Ir (fcc): finding the biaxial strain in the (001) plane that gives a target Drude plasma energy

The aim is to find the biaxial strain in the (001) plane at which the Drude plasma energy of Ir (fcc) reaches 11.032 eV, within 0.030 eV. Calculations with LDA in VASP 6.6.1 are used to answer this. Only the settings -1.5, 0, +1.5 and +3 % were available for the runs.

At +3 %, the first calculation gives a value of 10.445 eV. The opening run sat at one end of the available settings, and the value it produced was too low. The remaining candidates all lie on one side, so 0 % comes next. Its result is 10.776 eV. According to a straight line through the previous two runs, the target lies at about -2.3 %. At -1.5 %, the setting closest to this, the calculation gives 11.048 eV. This is within the tolerance of the target, so the search ends here.